Among 14 sheets that contain hafnium, one is sought whose ionisation energy equals 5.690 eV within 0.050 eV. The candidates are calculated one after the other with PBE in VASP.

The values of band gap from earlier calculations are collected in the following table.

| candidate | band gap (eV) |
|---|---|
| Hf2TiSnS8 | 0.699 |
| HfSn2S6 | 1.020 |
| ZrHf2PtS8 | 0.905 |
| Hf6TeSeS10 | 0.662 |
| Zr2HfS6 | 1.215 |
| Hf3TeSeS4 | 0.799 |
| ZrHf2TeSe4S | 0.151 |
| Hf2SnSeS5 | 0.779 |
| HfMoSnS6 | 0.291 |
| Hf3Te2SeS3 | 0.275 |
| Zr2Hf2Se5S3 | 0.678 |
| ZrHfSeS5 | 0.969 |
| HfS3 | 1.157 |
| ZrHfS4 | 1.189 |

Among sheets that contain hafnium, a larger band gap has in earlier results mostly gone with a higher ionisation energy, and the search is guided accordingly.

For ZrHf2TeSe4S, the first candidate, the calculation gives 5.084 eV. As the value falls short of the target, the next candidate should have a larger band gap. This is Hf6TeSeS10, at 0.662 eV, which gives 5.656 eV. The calculation for Hf6TeSeS10 gives 5.656 eV, which lies within the tolerance. The search therefore ends after two runs.